Which thickness of a film with (001) faces gives MgSiO3 (C2/m) the electron affinity we want?

Using PBE+D3(BJ) in CP2K 2026.2, we search for the thickness of a film with (001) faces at which the electron affinity of MgSiO3 (C2/m) equals 3.615 eV within 0.010 eV. For the geometry, we used structures that had already been relaxed with PBE. You can only run the calculation at the following settings: 5.6, 11.1, 16.7 and 22.2 Å.

At 11.1 Å, the first calculation gives 3.746 eV.

The value lies above the target, and one run alone does not show the direction. So we also calculate at 16.7 Å and get 3.608 eV. This is within the tolerance, so the search ends here.